## Selecting from crystals that contain selenium by minimum direct gap

Which of 12 crystals that contain selenium has a minimum direct gap of 1.913 eV, within 0.050 eV? The minimum direct gap is calculated with PW91 in VASP, one candidate at a time.

Each candidate's mean atomic mass is known beforehand, as listed below.

```
candidate     structure  mean atomic mass (u)
YHSe              P-6m2                    56
GaAgSe2           I-42d                    84
PbSe          rock salt                   143
CdSe        zinc blende                    96
MgPbSe2            R-3m                    97
ZnCdSeS             R3m                    72
Mg2Zn4Se5S         P3m1                    61
MgCdSeS             R3m                    62
Zn3TeSeS           P3m1                    72
Pb4Te2SeS          P2/m                   149
ZnCdSe2           P-4m2                    84
Pb3TeSe2          P-3m1                   151
```

Guide for crystals that contain selenium, from earlier results: a higher mean atomic mass mostly comes with a smaller minimum direct gap.

1. For Pb4Te2SeS, the first candidate, the result is 0.584 eV.
2. The result falls short, so the search moves to a lower mean atomic mass: MgCdSeS (62 u) yields 1.603 eV.
3. Too low. Next comes YHSe, with a lower mean atomic mass of 56 u, giving 1.924 eV.

The match to 1.913 eV identifies this crystal as the one sought. Three runs were made in all.